At which biaxial strain in the (0001) plane does the density of states near the Fermi level of Ti3Pd3Si2Ge (P-62m) come to 0.536 states/eV per atom, within 0.003 states/eV per atom? We run PBEsol calculations in GPAW 26.7.0 to find out. We restrict the search to -3.6, -2.4, -1.2 and 0 %, since the setup allows runs at these settings only.

We begin with a run at 0 %, which gives 0.529 states/eV per atom. At the outermost setting the first run gives a value that is too low. The remaining candidates all lie on one side, and the next run, with −1.2 %, gives 0.544 states/eV per atom. Neither −1.2 % nor 0 % reaches the tolerance, although 0.536 states/eV per atom lies between their results. The search therefore stops with 0 % as the nearest setting, giving 0.529 states/eV per atom, and estimates by a straight line that the target falls at about −0.6 %.